# CdZnS2 (P-4m2): search over biaxial strain in the (001) plane for a target mean nearest-neighbour distance

I want to find the biaxial strain in the (001) plane at which the mean nearest-neighbour distance of CdZnS2 (P-4m2) reaches 2.380 Å, within 0.001 Å, using PET-MAD-S 1.6 calculations in UPET 0.3.1. For this, I am restricted to runs at -4.5, -3, -1.5 and 0 %.

At 0 % the result is 2.397 Å.

Result is too high. From physics, stretching a crystal usually moves its atoms apart. Next I ran −1.5 %, and it gave 2.389 Å.

Drawing a straight line through the last two points puts the target near −3.2 %. At −3 %, the nearest available, the result is 2.380 Å.

This is within tolerance, so the search ends after three runs.